## Exercise: choosing among crystals that contain tin by maximum zone-centre phonon frequency without LO shift

Exercise: which of 12 crystals that contain tin has a maximum zone-centre phonon frequency without LO shift of 255.21 cm⁻¹, within 20.00 cm⁻¹? The maximum zone-centre phonon frequency without LO shift is calculated with PBEsol+D3 in SIESTA 5.4.2, one candidate at a time. Below, volume per atom for each candidate, taken from earlier calculations.

| candidate | structure | volume per atom (Å³) |
|---|---|---|
| ZnIn2SnO6 | R3 | 12.1 |
| Cs2SnI6 | Fm-3m | 40.9 |
| ZnSnSe2 | R3m | 25.9 |
| Cd2SnO4 | Pbam | 12.7 |
| MgSn3O4 | I4mm | 16.7 |
| Li2CdSnS4 | I-42m | 21.7 |
| CdAu2SnS4 | I-42m | 23.2 |
| SiSnC2 | R3m | 13.1 |
| SnO2 | rutile | 12.4 |
| SnS2 | CdI2 type | 21.9 |
| Sn3N4 | P6_3/m | 16.9 |
| MgSn3O4 | Amm2 | 16.9 |

Use the trend found earlier for crystals that contain tin: a larger volume per atom mostly means a lower maximum zone-centre phonon frequency without LO shift.

1. The first candidate is ZnIn2SnO6, with a maximum zone-centre phonon frequency without LO shift of 608.01 cm⁻¹.
2. Too high, so the next pick has a larger volume per atom: ZnSnSe2, 25.9 Å³, giving 252.31 cm⁻¹.

This is the one looked for. It agrees with 255.21 cm⁻¹ within the tolerance.